Among 14 crystals that contain aluminium, we look for one with a band gap of 4.261 eV within 0.060 eV, calculating the band gap with rev-vdW-DF2 in CP2K 2026.2 for one candidate at a time. The crystal structures come from an earlier relaxation with r2SCAN.

The table below lists the known mean atomic mass of every candidate.

```
candidate,structure,mean atomic mass (u)
Al2WMo,C2/m,83
YAlIn2N4,C2/m,50
Al5BN6,P3m1,19
Ta3Al2W3,R32,144
Al7Sb3P4,R3m,48
TaNb2Al2W3,C2,122
AlPt,P2_13,111
AlGaSe3,C2/m,67
Al3GaAs2P2,Pm,45
Al2GaAsP2,Imm2,43
Al4GaSb5,Imm2,79
TiNb2AlC2,P6_3/mmc,47
Sc4AlGaIn2N8,Fmm2,39
Al2Cu,I4/mmm,39
```

The choice follows a trend from earlier results for crystals that contain aluminium: where the mean atomic mass is higher, the band gap is mostly smaller. The first candidate is AlPt, and its band gap comes out as 0.000 eV. We continue with Al5BN6, whose mean atomic mass is lower at 19 u, because the last result is too low. This yields 4.226 eV. The value lies within the tolerance, so this is the crystal in question and no further candidates need checking.